This search looks for a crystal with a density of 5.74 g/cm³, within 0.10 g/cm³, among 13 crystals of two elements. Each candidate is calculated separately with PBEsol as implemented in VASP. The mean atomic mass of each candidate is already known and is listed below.

\begin{tabular}{lr}
\hline
candidate & mean atomic mass (u) \\
\hline
NaAg (Fd-3m) & 65 \\
NbSi2 (P6\_222) & 50 \\
Si3N4 (P6\_3/m) & 20 \\
SnO (CsCl type) & 67 \\
MoSi2 (Fddd) & 51 \\
PtC (CsCl type) & 104 \\
TiSe (NiAs type) & 63 \\
ZrS2 (P-6m2) & 52 \\
Mg3Sb2 (P-3m1) & 63 \\
YCu (rock salt) & 76 \\
CdS (NiAs type) & 72 \\
GeSn2 (fluorite) & 103 \\
InP (wurtzite) & 73 \\
\hline
\end{tabular}

Earlier results show that for crystals of two elements the density is mostly higher when the mean atomic mass is higher. The choice of candidates follows this trend.

For the first candidate, MoSi2, the density comes out as 6.36 g/cm³. With the value too high, the next choice is NbSi2, whose mean atomic mass of 50 u is lower. The calculation gives 5.74 g/cm³. This meets the target within the tolerance, and the crystal sought is thus identified.